### Setting shear strain between [001] and [010] so that Ag3Sb (Pmm2) has the wanted mean nearest-neighbour distance

Search over shear strain between [001] and [010] for Ag3Sb (Pmm2): the mean nearest-neighbour distance should come to 2.943 Å within 0.003 Å. Calculations: PBE, VASP 6.6.1. The available settings are 0, +1.5, +3 and +4.5 %, and no runs can be made at other values.

Run 1 at 0 % yields 2.963 Å. First run at an extreme setting: the value is too high. All remaining settings lie on one side of it. Next is +3 %, with a result of 2.935 Å. On a straight line through the last two runs, the target falls at about +2.1 %. The run at +1.5 %, closest to that, gives 2.949 Å. The search ends without a match. +1.5 % and +3 % are neighbours among the available settings, and their results bracket 2.943 Å without either falling within the tolerance. Closest is +1.5 %, with 2.949 Å. Linear interpolation puts the target at about +2.1 %.

The runs described so far, in the order they were made:

```
strain (%)  mean nearest-neighbour distance (Å)
0                                         2.963
3                                         2.935
1.5                                       2.949
```